Among 10 crystals of space group Pmma, we look for a maximum zone-centre phonon frequency without LO shift of 273.74 cm⁻¹ within 20.00 cm⁻¹, computing each candidate with SevenNet-l3i5 in SevenNet 0.13.0. We take the mean nearest-neighbour distance of each candidate from earlier calculations and collect it in the table below.

| candidate | mean nearest-neighbour distance (Å) |
|---|---|
| TiPd | 2.745 |
| Fe2CoNi | 2.462 |
| HfCoSi2 | 2.435 |
| CuAgSn2 | 2.707 |
| SiGe | 2.399 |
| LaZrNO2 | 2.174 |
| ZnCdSnO4 | 2.060 |
| Li2BiSbO4 | 2.161 |
| MnCoTe2 | 2.583 |
| CaScAl4 | 2.880 |

Among crystals of space group Pmma, a larger mean nearest-neighbour distance has mostly gone together with a lower maximum zone-centre phonon frequency without LO shift in earlier results, and the search makes use of this. We begin with HfCoSi2 and find 437.00 cm⁻¹. The result lies above the target. We move to a larger mean nearest-neighbour distance and choose CuAgSn2 (2.707 Å), which yields 195.77 cm⁻¹. The last two results define a line that meets the target at a mean nearest-neighbour distance of roughly 2.619 Å. We choose MnCoTe2, with 2.583 Å, and get 231.46 cm⁻¹. From a linear estimate through the last two points, the target lies at a mean nearest-neighbour distance of about 2.436 Å. Fe2CoNi, at 2.462 Å, comes closest and returns 272.47 cm⁻¹. The result lies within the tolerance. We take this crystal as the answer and end the search.